**Search among crystals of space group I4_1/a for a target band gap**

A crystal with a band gap of 3.23 eV, to within 0.10 eV, is to be found among 8 crystals of space group I4_1/a. Each candidate is calculated in turn with PW91 in SIESTA 5.4.2. Below, the mean atomic mass, already known for every candidate, is listed.

```
candidate  mean atomic mass (u)
HfSiO4                    45.10
SrAu2O4                   77.94
KIO4                      38.33
Au2PbO4                   95.02
TaBiO4                    75.65
KBrO4                     30.50
KClO4                     23.09
HfTiO4                    48.39
```

The choice was guided by earlier results for crystals of space group I4_1/a, in which the band gap is mostly smaller where the mean atomic mass is higher.

1. For the first candidate, KClO4, a value of 5.04 eV is found.
2. A crystal with a higher mean atomic mass is required, as the last value is too high. HfTiO4, whose mean atomic mass is 48.39 u, yields 3.17 eV.

The target of 3.23 eV is matched within the tolerance by this crystal, and the search was closed after two runs.